**The pressure at which GaInSeS (P-6m2) reaches a chosen band gap**

The band gap of GaInSeS (P-6m2) depends on the pressure, and the task is to find the setting at which it equals 0.55 eV within 0.01 eV. All calculations use LDA in FLEUR MaX-R8.1. All structures entering these calculations had previously been relaxed with PBE+D3(BJ). For this question, the available settings are 0, 2, 4 and 6 GPa. Runs at any setting in between cannot be made.

As a starting point, a run at 0 GPa yields 0.42 eV. The search began at one of the two extreme settings, and the value obtained there was too low. This leaves only the settings on a single side as options, and 4 GPa was run next. It gave 0.55 eV. This result lies close enough to the target, so no further runs are needed.